## Reaching a chosen volume per atom in Si3Ge3Sn4 (Imm2) by adjusting biaxial strain in the (001) plane

Calculations with GFN1-xTB in tblite are used to determine the biaxial strain in the (001) plane at which the volume per atom of Si3Ge3Sn4 (Imm2) comes to 26.422 Å³, within a tolerance of 0.040 Å³. In answering it, we can draw only on calculations at -4.5, -3, -1.5 and 0 %, the settings at which runs are possible.

Starting at −3 %, we obtain 26.108 Å³. The result up to this point is too low. It is known that stretching a crystal usually gives it more volume, so the setting has to be shifted accordingly, and with 0 % the calculation gives 26.701 Å³.

A straight line through the last two runs reaches the target at about −1.4 %. The nearest available setting is −1.5 %, and there the result is 26.410 Å³. This meets the target of 26.422 Å³ within the tolerance, and so the search is finished.